Selecting from crystals of four elements by effective hole mass

There are 10 crystals of four elements to choose from. We want an effective hole mass of 0.125 mₑ, with a tolerance of 0.020 mₑ. CP2K computes one candidate at a time with PBE+D3(BJ). The geometry of each crystal was first relaxed with PBEsol. The table gives the minimum direct gap for each candidate. These values come from earlier calculations.

```
candidate    structure  minimum direct gap (eV)
Al2Ga3InAs6       P31m                      0.5
Cs2Ge2I3Br3         Cm                      0.5
Al2GaSb2As        Imm2                      0.6
AlGa2As2P           Pm                      1.1
Al2GaIn2Sb5         Cm                      0.4
AgBi2S3Br       P2_1/m                      1.3
Mg2Cd2HgSe5        R3m                      0.5
Zn2Al3InO8        R-3m                      3.0
AlGa5As2P4          Cm                      1.4
AlGaAsP         Pmc2_1                      1.3
```

Earlier results for crystals of four elements show a pattern. Those with a larger minimum direct gap mostly have a larger effective hole mass. This guides the choice.

The search begins with Zn2Al3InO8. It gives 1.765 mₑ. This is too high. So a crystal with a smaller minimum direct gap comes next. That is Al2Ga3InAs6, with a minimum direct gap of 0.5 eV. It gives 0.118 mₑ. The result meets 0.125 mₑ. So this crystal is the answer.